The question is which of 8 crystals of two elements has an elastic constant C33 of 45.04 GPa, within 10.00 GPa. I calculated the elastic constant C33 for one candidate at a time, with PET-OMat-S+D3(BJ) in UPET.

I looked up the volume per atom for each candidate in earlier calculations. The table below lists them.

| candidate | structure | volume per atom (Å³) |
|---|---|---|
| GaF3 | R-3c | 11.93 |
| HfO2 | P4_2/nmc | 11.03 |
| InF3 | R-3c | 15.03 |
| P2Se3 | R-3m | 20.49 |
| AlSe | P6_3mc | 24.56 |
| SiS2 | CdI2 type | 17.95 |
| Si3N4 | P6_3/m | 10.44 |
| InSb | wurtzite | 35.13 |

Among crystals of two elements, a larger volume per atom mostly goes with a lower elastic constant C33. That is what earlier results show. It guided my choice here.

The first candidate is HfO2. Its elastic constant C33 comes out as 297.46 GPa.

Too high, so I picked AlSe, whose volume per atom is larger at 24.56 Å³. Its result is 31.60 GPa.

The value is too low. Next came P2Se3, with a smaller volume per atom of 20.49 Å³. That gives 39.01 GPa.

That settles it, after three runs in total.